LiAsO3 (R-3): the biaxial strain in the (0001) plane is sought at which the band gap equals 4.61 eV within 0.04 eV. Runs use r2SCAN in VASP 6.6.1. Geometry relaxation was done separately, with PBEsol. The available settings are limited to -1.6, -0.8, 0, +0.8 and +1.6 %.

First run, at 0 %: 4.29 eV.

The result falls short of the target, but one point does not fix the direction. Second run at -0.8 %: 4.50 eV.

Not far enough yet. Continuing in the same direction to -1.6 %: 4.70 eV.

Settings -1.6 % and -0.8 % are neighbours, and the target 4.61 eV falls between their results. Both lie outside the tolerance, so no setting is accepted. -1.6 % comes closest, with 4.70 eV. By linear interpolation the target corresponds to roughly -1.24 %.